# Finding the strain along [0001] under uniaxial stress that gives Ta2NbCo8Mo (P3m1) the wanted volume per atom

At which strain along [0001] under uniaxial stress does the volume per atom of Ta2NbCo8Mo (P3m1) reach 12.575 Å³, within 0.010 Å³? I ran PET-OMat-S calculations in UPET to find out. The settings we could run are -1.6, -0.8, 0, +0.8 and +1.6 %. Nothing in between was computed.

The first calculation, at 0 %, gives 12.492 Å³. The value so far is too low. Since stretching a crystal usually gives it more volume, the next run goes to +1.6 %, which gives 12.596 Å³. Since the target falls between 0 % and +1.6 %, I tried +0.8 % in between and got 12.544 Å³. Neither +0.8 % nor +1.6 % gets within the tolerance, although the target of 12.575 Å³ lies between their results and the two settings are neighbours. Closest result: 12.596 Å³, from +1.6 %. By linear interpolation the target corresponds to about +1.28 %.